Question: at what share of Ge replaced by Sn does the effective hole mass of SiGe3O8 (P2/m) reach 1.39 mₑ, within 0.02 mₑ? I answered this with PBE calculations in the unnamed plane-wave code. The setting can only take the values 0, 33.3, 66.7 and 100 %.

The initial calculation at 66.7 % gives 1.46 mₑ. That is too high, and one run does not show which direction helps, so I ran 100 % as well: 1.68 mₑ. Reversing direction to 0 % gives 1.33 mₑ. The target lies between the results at 0 % and 66.7 %, so next is 33.3 %: 1.42 mₑ. The search ends without a setting inside the tolerance. 1.39 mₑ lies between the results of the neighbouring settings 0 % and 33.3 %. Of the two, 33.3 % is closer, with 1.42 mₑ. Drawing a straight line between both results gives about 22 % at the target.